# Finding a target band gap among crystals that contain iodine

Target: band gap equal to 0.97 eV within 0.07 eV, among 9 crystals that contain iodine. Method LDA, code ABINIT 10.8.3, one candidate per run. Before these calculations, all crystal structures were relaxed with r2SCAN. The mean atomic mass of each candidate is already known:

| candidate | mean atomic mass (u) |
|---|---|
| RbIO3 (R3m) | 52.1 |
| CsAsI4 (Cmmm) | 119.2 |
| CsPbI3 (cubic perovskite) | 144.2 |
| CsGeI3 (cubic perovskite) | 117.2 |
| Cs2SnI3Br3 (R3m) | 111.7 |
| K2AgI3 (P-3m1) | 94.5 |
| CuI (wurtzite) | 95.2 |
| Na2AgI3 (P-3m1) | 89.1 |
| TlPbI3 (cubic perovskite) | 158.5 |

Among crystals that contain iodine, a higher mean atomic mass has mostly gone with a smaller band gap in earlier results, so the search uses that.

Cs2SnI3Br3 first: 0.47 eV. Below target, so the next candidate has a lower mean atomic mass: K2AgI3 at 94.5 u. It gives 2.20 eV. Since the value is too high, a higher mean atomic mass is needed. CuI, with 95.2 u, gives 1.00 eV. This crystal meets the target within the tolerance. Total: three runs.